# How the strain along [001] under uniaxial stress controls the minimum direct gap of Si3GeO8 (C2/m)

We want the strain along [001] under uniaxial stress at which Si3GeO8 (C2/m) has a minimum direct gap of 3.823 eV, give or take 0.005 eV. To find it we run PBEsol calculations with VASP. Keep in mind, though, that runs are possible at -1, 0, +1 and +2 % and nowhere in between.

Beginning at 0 %, the result is 3.849 eV. That's above the target. Since one run can't tell us the direction, we add a run at +1 %, which gives 3.820 eV. That is close enough, and with two runs made the search is finished. Interpolated between the runs, the setting for exactly 3.823 eV would be about +0.90 %.